### Finding the pressure that gives ZrHfAl4C5 (R3m) a chosen density

The question here is at which pressure the density of ZrHfAl4C5 (R3m) reaches 5.64 g/cm³, to within 0.01 g/cm³. We answer it with PET-OMAD-S calculations in UPET. The calculations can only be run at the following settings: 0, 1.5, 3, 4.5 and 6 GPa.

Our first calculation is at 0 GPa. The result is 5.60 g/cm³. The result so far is too low. Since pressure raises the density, the next setting should lie on the side that corrects this, so we ran 1.5 GPa, which gave 5.64 g/cm³. The value is within the tolerance, which completes the search after two runs.